The mean nearest-neighbour distance of Si3Ge9Sn4 (P3m1) is to be brought to 2.5153 Å, within 0.0010 Å, by varying the strain along [0001] under uniaxial stress. Each run is a GFN1-xTB calculation in tblite. The accessible settings are limited to -1.5, 0, +1.5 and +3 %.

A first run at +3 % yields 2.5192 Å. So far the value is too high, and stretching a crystal usually moves its atoms apart. Hence the next run uses +1.5 %. Result: 2.5148 Å. This matches the target of 2.5153 Å within the tolerance, so the search ends after two runs. For exactly 2.5153 Å, interpolation between runs gives about +1.67 %.